Which of 9 crystals with the rock-salt structure that contain oxygen has a maximum atomic spin moment of 1.5 μB, within 0.2 μB? The maximum atomic spin moment is calculated for one candidate at a time with PBE in VASP 6.6.1.

The table below lists the mean nearest-neighbour distance for each candidate. These values come from earlier calculations.

```
candidate,mean nearest-neighbour distance (Å)
TbO,2.437
NiO,2.106
MnO,2.223
FeO,2.155
EuO,2.528
NdO,2.517
SmO,2.518
VO,2.126
CoO,2.122
```

To decide which candidate to try, we use what is known about crystals with the rock-salt structure that contain oxygen. Earlier results show that those with a larger mean nearest-neighbour distance mostly have a larger maximum atomic spin moment.

The first candidate is NdO. Its maximum atomic spin moment comes out as 3.2 μB. The result is above the target. The next choice is a crystal with a smaller mean nearest-neighbour distance: TbO, at 2.437 Å. It gives 5.6 μB. The result for TbO moved away from the target, against the rule of thumb. So the mean nearest-neighbour distance does not decide everything. The search continues. To lower the result, we choose a smaller mean nearest-neighbour distance. The candidate NiO (2.106 Å) gives 1.4 μB. No further crystals need to be checked, because this result is within the tolerance. This crystal is the one that was looked for.